### Locating the strain along [1-100] under uniaxial stress at which SiO2 (P6_3/mmc) reaches a target band gap

This section describes a search: at which strain along [1-100] under uniaxial stress does the band gap of SiO2 (P6_3/mmc) come to 9.976 eV, within 0.004 eV? The calculations were done with GLLB-SC, using GPAW 26.7.0. Structural relaxation was done beforehand with PBEsol. The choice is limited to -3, -2, -1 and 0 %. Runs at other settings are not possible.

A first run at 0 % yields 10.063 eV. Because the first run already sat at the end of the range and came out too high, every remaining setting lies on one side of it. We therefore continued with -2 % and obtained 10.026 eV. The last step went the right way but not far enough, so we go on to -3 %. It gives 9.975 eV. This meets the target of 9.976 eV within the tolerance, so no further runs are needed. Interpolation between the runs puts exactly 9.976 eV at roughly -2.98 %.